## The density of crystals of space group P2/m that contain nitrogen and the search for a target value

A density of 12.7 g/cm³ is wanted, within 0.3 g/cm³. The candidates are 11 crystals of space group P2/m that contain nitrogen. Each is calculated in turn, with PET-OMat-S in UPET 0.3.1.

For each candidate, the mean atomic mass is known in advance. The values are as follows.

| candidate | mean atomic mass (u) |
|---|---|
| HfNb7N8 | 58.8 |
| Sc2InBN4 | 33.9 |
| YAl2InN4 | 39.2 |
| Mg3Zn3N4 | 32.5 |
| YScB2N4 | 26.4 |
| YSc7N8 | 32.2 |
| TiNb7N8 | 50.6 |
| ZrNb7N8 | 53.4 |
| Hf5TiN6 | 85.4 |
| Hf2TiN3 | 74.5 |
| ScAlIn2N4 | 44.7 |

For crystals of space group P2/m that contain nitrogen, earlier results indicate that mean atomic mass and density mostly rise together. The candidates are chosen with this in mind.

The search begins with TiNb7N8. It gives 7.7 g/cm³. The result is too low. A higher mean atomic mass is therefore sought. Hf5TiN6 is chosen (85.4 u), and it gives 12.5 g/cm³. This is the crystal that was looked for, and the search ends.